# FeC5O5 (C2/c): finding the pressure that gives the wanted minimum direct gap

Here we look for a pressure that brings the minimum direct gap of FeC5O5 (C2/c) to 3.391 eV. The tolerance is 0.010 eV. The runs use LDA in VASP 6.6.1. The structures used here come from an earlier relaxation with r2SCAN+D3(BJ). The calculations can be done at 0, 2, 4 and 6 GPa. No other settings are available.

Our first setting is 0 GPa. It gives 3.599 eV.
Since the first setting was at the end of the list and gave a value that is too high, the remaining settings all lie on one side. We take 2 GPa. The result is 3.491 eV.
A straight line through the last two runs reaches the target at about 3.9 GPa. The nearest available setting is 4 GPa. It gives 3.434 eV.
Draw a straight line through the last two results. It hits the target near 5.5 GPa. We run at 6 GPa, the closest setting we have, and get 3.392 eV.
This is close enough to the target of 3.391 eV, and we stop after four runs.